Which share of Ti replaced by Nb brings the lattice parameter a of TiSi (Cmmm) to 3.5832 Å, within 0.0020 Å, was established by successive PBEsol calculations with VASP 6.6.1. Calculations are available only at 0, 6.25, 12.5 and 25 %, so the search is confined to these settings.

The value obtained at 0 %, the starting point, is 3.6147 Å. With the first run placed at one end of the range of settings and its result too high, the remaining candidates all lay on one side, and the following run, at 12.5 %, gave 3.5839 Å. This lies within the tolerance, and the search ended there.